This section finds the biaxial strain in the (001) plane giving AlGa2InO6 (Cm) a volume per atom of 11.677 Å³, within 0.010 Å³, using PBE calculations in VASP. Calculations are available only at 0, +0.5, +1 and +1.5 %.

The first run, at 0 %, gives 11.602 Å³. +1 % is chosen next. The value so far is too low, and stretching a crystal usually gives it more volume. The run with +1 % gives 11.768 Å³. From the last two points, a straight line predicts the target at about +0.45 %. Running at +0.5 %, the nearest available value, gives 11.684 Å³. The result matches 11.677 Å³ within the tolerance. The search ends after three runs.